At what share of Zn replaced by Y does the maximum gap near the Fermi level of ZnO (rock salt) come to 1.610 eV, within 0.010 eV? This is settled by calculations with VASP 6.6.1 using mBEEF. The geometries entering these calculations stem from an earlier relaxation with r2SCAN. It should be kept in mind that the available settings are limited to 0, 3.7, 6.25 and 12.5 %.

The first run, at 0 %, gives 1.633 eV. A value that is too high at the very end of the range leaves only the settings on one side to be tried, and the search accordingly moved to 6.25 %, where the result was 1.547 eV. Because the target falls between what was found at 0 % and at 6.25 %, the search continues at 3.7 %, between the two, and obtains 1.604 eV. As this result falls within the tolerance around the target of 1.610 eV, the search stopped at this point.